## Finding the share of Cd replaced by Hg that gives CdS (wurtzite) a chosen Poisson's ratio

Which share of Cd replaced by Hg gives CdS (wurtzite) a Poisson's ratio of 0.3771 within 0.0010? Runs with PET-OMAD-S in UPET answer this. Runs are possible only at 0, 25, 50 and 75 %.

At 50 % the value is 0.3844. The result is too high, but a single run does not give the direction. At 25 %: 0.3793. Correct direction but too small a step. Run at 0 % gives 0.3737. Between 0 % and 25 % the result passes 0.3771, but neither setting is close enough. Best available: 25 %, 0.3793. Estimated crossing by linear interpolation: about 15 %.